We looked for a crystal among 12 crystals that contain carbon whose Debye temperature is 755.9 K, with a tolerance of 10.0 K. Each candidate was calculated in turn with PBEsol in the unnamed plane-wave code.

Earlier calculations give us the volume per atom of each candidate, listed in the following table.

```json
[
  {"candidate": "Hf2NbCN2 (P3m1)", "volume per atom (Å³)": 11.354},
  {"candidate": "V2AlC (R-3m)", "volume per atom (Å³)": 11.919},
  {"candidate": "Zr2HfCN2 (I4/mmm)", "volume per atom (Å³)": 11.955},
  {"candidate": "Ti7NbC4 (R3m)", "volume per atom (Å³)": 13.120},
  {"candidate": "VWPC (R3m)", "volume per atom (Å³)": 11.824},
  {"candidate": "HfMo2SiC4 (P3m1)", "volume per atom (Å³)": 12.717},
  {"candidate": "ZrHf2CN2 (P3m1)", "volume per atom (Å³)": 11.859},
  {"candidate": "Si7SnC8 (P3m1)", "volume per atom (Å³)": 10.986},
  {"candidate": "VWC2 (R3m)", "volume per atom (Å³)": 11.880},
  {"candidate": "Nb2MoCN2 (P-6m2)", "volume per atom (Å³)": 10.571},
  {"candidate": "VMo7C4 (P3m1)", "volume per atom (Å³)": 12.056},
  {"candidate": "TiNbC2 (P-3m1)", "volume per atom (Å³)": 11.076}
]
```

To pick candidates, we used a trend from earlier results for crystals that contain carbon. There, a larger volume per atom mostly comes with a lower Debye temperature. We started with Si7SnC8, which gives 954.5 K. The value is above the target, so we picked ZrHf2CN2, which has a larger volume per atom (11.859 Å³). Its result is 576.1 K. A straight line through the last two results puts the target at a volume per atom of about 11.444 Å³. Of the candidates left, Hf2NbCN2 comes nearest (11.354 Å³), and it gives 575.1 K. With Hf2NbCN2 the value moved the wrong way, even though the rule of thumb said otherwise. The volume per atom alone does not settle it, so we went on. To bring the value up, TiNbC2 is calculated next, with a smaller volume per atom of 11.076 Å³. It yields 754.8 K. That is close enough, so this is the one.